This search asks which of 11 crystals that contain magnesium reaches a band gap of 0.73 eV, within 0.10 eV. The band gap is computed for a single candidate at each step, with PBE in GPAW 26.7.0. We took structures that had already been relaxed with PBEsol.

For every candidate, the mean atomic mass is already known and listed here.

```
candidate	structure	mean atomic mass (u)
Mg2ZrTiO6	P4/mmm	28.37
Mg2SiSnN4	Aem2	31.43
Mg2WB6	P6/mmm	33.03
MgZn2Te3	Imm2	89.64
MgTi2O5	Cmcm	25.00
MgPbS2	P4/mmm	73.91
Mg2TiSnO6	R3	31.12
Mg2AlTlBr8	Cmmm	76.60
MgCu2SnSe4	I-42m	73.25
Mg5ZnO6	P-3m1	23.57
MgGa6Co6	P6/mmm	61.25
```

For crystals that contain magnesium, earlier results suggest a simple guide: a higher mean atomic mass usually comes with a smaller band gap. Our first calculation is for MgTi2O5, and it gives a band gap of 2.86 eV. Since the result is above the target, we pick a crystal with a higher mean atomic mass, namely MgGa6Co6 (61.25 u). It gives 0.00 eV. Too low. We move to Mg2WB6, whose mean atomic mass is lower at 33.03 u, and get 0.00 eV. With the result below the target, the next choice is Mg2ZrTiO6, which has a lower mean atomic mass of 28.37 u. Its result is 0.68 eV. This crystal is the one we were looking for, and the search stops here.